Adjusting pressure to set the elastic constant C44 of Os (hcp)

The question is at which pressure the elastic constant C44 of Os (hcp) equals 284 GPa, to within 1 GPa. It is answered by PBEsol calculations carried out in VASP 6.6.1. Runs are available only at the following settings: 0, 1.5, 3 and 6 GPa.

Starting at 0 GPa, the result is 273 GPa. The first run used a setting at one end of the available range and gave a value below the target. Only settings on one side remain. The next run uses 3 GPa and gives 279 GPa.

A straight line through the two most recent results crosses the target at approximately 5.5 GPa. Calculated at 6 GPa: 285 GPa. The tolerance is met. No further runs are made.